Which thickness of a film with (100) faces gives TaWSi2Ge2 (C2/m) the mean nearest-neighbour distance we want

Here's the question. At what thickness of a film with (100) faces does the mean nearest-neighbour distance of TaWSi2Ge2 (C2/m) reach 2.599 Å, within 0.003 Å? We answer it with PET-OMAD-S calculations in UPET. We can't pick any setting we like. We can run at 4.1, 8.2, 12.3 and 16.4 Å, and only there.

Let's begin at 16.4 Å. We get 2.633 Å.
The first run used the extreme setting. Its value came out too high. That leaves one direction. We try 12.3 Å and get 2.620 Å.
Still short of the target. We go further, to 8.2 Å. There it's 2.601 Å.
This one is within the tolerance. So we are finished. It took three runs.